The biaxial strain in the (0001) plane at which Zn5NiO6 (P3m1) reaches a target mean nearest-neighbour distance

Calculations with CHGNet 0.3.0 in the chgnet package were used to find the biaxial strain in the (0001) plane at which Zn5NiO6 (P3m1) has a mean nearest-neighbour distance of 1.994 Å, within 0.001 Å. The accessible settings are restricted to -2, -1, 0, +1 and +2 %.

The initial run at -2 % resulted in 1.988 Å. So far the result is too low. It is known that stretching a crystal usually moves its atoms apart. The search therefore moves to 0 %. There the value is 2.000 Å. The last two runs define a straight line that meets the target at roughly -1.0 %. The nearest setting we could use was -1 %, and it gave 1.994 Å. This lies within the tolerance of the target value. No further runs are needed.